# A screen of crystals of space group R-3c by volume per atom

We look for a crystal with a volume per atom of 18.02 Å³, allowing 0.80 Å³, among 15 crystals of space group R-3c. One candidate at a time is calculated with PET-OMat-S in UPET. The mean atomic mass of each candidate is already known and is listed in the table below.

| candidate | mean atomic mass (u) |
|---|---|
| CaSiO3 | 23 |
| Ru2O3 | 50 |
| Ti3N2 | 34 |
| KBiO3 | 59 |
| LuAl7Au3 | 87 |
| Zr3N2 | 60 |
| TeO3 | 44 |
| YCrO3 | 38 |
| InBr3 | 89 |
| InF3 | 43 |
| KHgBr3 | 96 |
| InCl3 | 55 |
| Al2S3 | 30 |
| Al5Mo | 38 |
| Y2O3 | 45 |

Within crystals of space group R-3c, the volume per atom has mostly been larger where the mean atomic mass is higher, according to earlier results. This rule, limited to crystals of space group R-3c, steers the choice of candidates. We begin with YCrO3. Its volume per atom comes out as 11.51 Å³. That is too low, so the next candidate has a higher mean atomic mass: KBiO3, with 59 u. It gives 15.53 Å³. Because this is too low, we try LuAl7Au3, which has a higher mean atomic mass (87 u), and obtain 17.93 Å³. This crystal is the one that was looked for, so the search ends here.